Searching crystals that contain tungsten for a wanted formation energy

This entry follows a search among 9 crystals that contain tungsten for a formation energy of -0.370 eV/atom, to within 0.070 eV/atom. Each candidate was calculated in turn with PBEsol in the unnamed plane-wave code. Below are the candidates with their mean atomic mass, a property known in advance.

```
candidate  structure  mean atomic mass (u)
MnW           P4/mmm                119.39
NbW2SiGe5         Cm                 94.65
Nb5WSi4       P4/mmm                 76.07
Ta3W2         I4/mmm                182.11
SrMnWO6         P312                 46.93
PtWSi           Pnma                135.67
HfTaW2Si4         Pm                104.93
WO2           P2_1/c                 71.95
W2MoSi6         C2/m                 70.24
```

Earlier data on crystals that contain tungsten point the way here. Those with a higher mean atomic mass mostly show a higher formation energy.

The first candidate is SrMnWO6, whose formation energy comes out at -2.358 eV/atom. Since the value is too low, the next candidate should have a higher mean atomic mass. That is PtWSi, at 135.67 u, and it yields -0.343 eV/atom. The search is finished: this is the crystal that was sought, found after two runs.